To find out which strain along [100] under uniaxial stress gives SiO2 (C222_1) a volume per atom of 15.250 Å³, within 0.030 Å³, we carry out a series of PBEsol calculations in VASP 6.6.1. Calculations are available only at the following settings: -0.75, 0, +0.75 and +1.5 %.

At 0 %, the first run gives 15.422 Å³. The value so far is too high. Since stretching a crystal usually gives it more volume, the next setting to try is −0.75 %, which gives 15.231 Å³. The result at −0.75 %, 15.231 Å³, is close enough to 15.250 Å³, so we stop here after two runs. Exactly 15.250 Å³ would correspond, by interpolation between the runs, to about −0.675 %.